Among 14 point defects in crystals that contain nitrogen, the aim was to find one whose maximum gap near the Fermi level is 1.489 eV, give or take 0.100 eV. Each candidate was calculated in turn with PBEsol, using GPAW 26.7.0. Here are the distances to the site's neighbours of the candidates, as known from previous calculations:

| candidate | crystal structure | defect | mean distance to neighbours (Å) |
|---|---|---|---|
| NaCNO | R3m | P-doped, cell of 32 atoms | 1.5909 |
| SiGeSnN4 | Cm | Sb-doped, cell of 28 atoms | 2.0890 |
| Ge3N4 | Fd-3m | S-doped, cell of 28 atoms | 2.3190 |
| Na3NO3 | I4cm | 8.33% F | 2.2234 |
| SiGe5N8 | F-43m | 3.12% C | 1.9709 |
| ScInN2 | I4_1/amd | 25% Cd | 2.3468 |
| SiGe3Sn2N8 | Cm | Sb-doped, cell of 28 atoms | 2.0941 |
| AlN | wurtzite | 5.56% Zn | 2.0010 |
| Y2ScInN4 | R-3m | Hf-doped, cell of 32 atoms | 2.2707 |
| Mg2SiSnN4 | I-4 | In-doped, cell of 32 atoms | 2.1062 |
| Si2GeN4 | P2_1/m | Ce-doped, cell of 28 atoms | 2.1088 |
| Si3Ge3N8 | P-6 | 4.17% O | 1.9204 |
| Si3N4 | P6_3/m | 4.17% O | 1.8118 |
| TiGeN2O | Cm | 8.33% C | 2.0508 |

Past results for point defects in crystals that contain nitrogen show the distance to the site's neighbours and maximum gap near the Fermi level moving in opposite directions for the most part, with a larger distance to the site's neighbours generally meaning a smaller maximum gap near the Fermi level. That shaped the order of the search.

The first candidate was AlN with 5.56% Zn, with a maximum gap near the Fermi level of 3.688 eV.

Since the result is above the target, I picked ScInN2 with 25% Cd, whose distance to the site's neighbours is larger, at 2.3468 Å. It came out at 1.098 eV.

Fitting a straight line to the last two results gives a distance to the site's neighbours of 2.2946 Å or so for the target. Among the rest, Hf-doped Y2ScInN4 is closest at 2.2707 Å, and its value came to 0.706 eV.

With Hf-doped Y2ScInN4 the search went backwards, despite the rule of thumb, so the distance to the site's neighbours evidently isn't everything. Being below the target, this pointed towards a smaller distance to the site's neighbours, so I took In-doped Mg2SiSnN4 next, with a distance to the site's neighbours of 2.1062 Å, and got 1.713 eV.

A straight line through the last two results puts the target at a distance to the site's neighbours of about 2.1428 Å. Of those left, Ce-doped Si2GeN4 comes nearest with 2.1088 Å, and it gave 1.539 eV.

So the answer is Ce-doped Si2GeN4, at 1.539 eV, found in five runs.